We searched 10 crystals that contain arsenic for one with a band gap of 0.8 eV, within 0.1 eV, calculating the band gap of each candidate in turn with HSE06 in VASP. Before these calculations, the structures were relaxed with PBEsol. Before the search, the mean atomic mass of every candidate was already known. The values are listed here.

```
candidate   structure  mean atomic mass (u)
ZnCdSn2As4        I-4                    89
RhAs2          P2_1/c                    84
Ga2In2As3P         Pm                    78
AlGa4InAs6       P3m1                    73
YAsO4          I4_1/a                    38
AlB2AsP2        I-4m2                    31
NaAs           P4/mmm                    49
BaSrAsCl       P4/mmm                    84
AuAsS            Pnma                   101
CaZn2As2        P-3m1                    64
```

For crystals that contain arsenic, earlier results had shown that the mean atomic mass and the band gap mostly moved in opposite directions, with a higher mean atomic mass giving a smaller band gap. We relied on this when choosing. The search began with AuAsS. Its band gap was calculated as 0.0 eV. With the result too low, we chose RhAs2, whose mean atomic mass of 84 u was lower. Its calculation gave 0.7 eV. This was the crystal we had been looking for, and the search ended there.